At which biaxial strain in the (001) plane does the volume per atom of Hf5TiC2N4 (C2/m) reach 11.578 Å³, within 0.010 Å³? I answer this question with r2SCAN calculations in VASP 6.6.1. I can only run the calculation at the following settings: 0, +0.5, +1 and +1.5 %.

The first run, at +1.5 %, gives 11.758 Å³.

My result is too high at this point. Since stretching a crystal usually gives it more volume, the next setting should be +1 %. It gives 11.669 Å³.

From the last two runs, a straight line suggests about +0.49 %. I take +0.5 %, the nearest available setting, which gives 11.581 Å³.

That meets the tolerance, and the search is complete.